**Screening of crystals of three elements for a chosen density**

Which of 11 crystals of three elements has a density of 7.710 g/cm³, within 0.300 g/cm³? To answer this, the density was calculated for one candidate at a time with PET-OMat-S in UPET 0.3.1. The table that follows gives the mean atomic mass of each candidate, known in advance.

```
candidate,structure,mean atomic mass (u)
MnBO3,R-3c,22.7
Fe2Co3Ru,P4/mmm,64.9
CoPdO2,R-3m,49.3
HfTiSi2,P2_1/m,70.6
CuAuSn2,P-3m1,124.5
Mg3Ag2Te4,P-43m,88.8
TiSi2C3,I-4m2,23.3
LaFeO3,Pnma,48.6
LaPdPt4,Cmmm,170.9
In3Sb2As,P3m1,110.5
Ni3Cu3Ir2,P2/c,93.9
```

In earlier results for crystals of three elements, a higher mean atomic mass usually came with a higher density. Candidates were selected with this in mind. Calculation starts with Fe2Co3Ru, which gives 9.155 g/cm³. Too high. A crystal with a lower mean atomic mass is chosen, LaFeO3 (48.6 u), and gives 6.409 g/cm³. Joining the last two results by a straight line gives an estimated mean atomic mass of about 56.3 u, and CoPdO2, with 49.3 u, is the closest candidate left. Its result is 7.798 g/cm³. Hence this crystal is the one being looked for, and no further candidates need to be examined.